### The band gap of H7C11N (P2_1/c) as a function of pressure

Calculations with rVV10 in the unnamed plane-wave code were used to determine the pressure for which H7C11N (P2_1/c) reaches a band gap of 2.031 eV, within 0.009 eV. Calculations are available only at 0, 1, 2 and 4 GPa, so the answer is limited to these settings.

We started at 1 GPa, which gives 1.976 eV. That falls short of the target. To learn which way to move, we ran a second calculation at 2 GPa, with a result of 1.929 eV. The last two runs, joined by a straight line, suggest roughly -0.2 GPa, and the nearest setting we could use, 0 GPa, yields 2.037 eV. This is within the tolerance, which ends the search after three runs.